Volume per atom of Li3Sb (Fm-3m) as a function of share of Sb replaced by Bi

Which share of Sb replaced by Bi gives Li3Sb (Fm-3m) a volume per atom of 17.31 Å³, to within 0.09 Å³? Calculations with PET-OMAD-S in UPET 0.3.1 are used to find out. Consider only 0, 33.3, 66.7 and 100 %, since runs at any other setting are not possible here.

Start with 66.7 %. The result is 17.93 Å³.

This is too high. One run does not show which direction lowers the value, so a second run is made at 0 %. It gives 17.04 Å³.

From the last two runs, a linear estimate gives 20 %. The run at the nearest setting, 33.3 %, yields 17.48 Å³.

The search ends without a setting that meets the target 17.31 Å³. The results for the neighbouring settings 0 % and 33.3 % bracket it, yet both lie outside the tolerance. Setting 33.3 % comes closest, with 17.48 Å³. By linear interpolation, the target would be reached at about 20 %.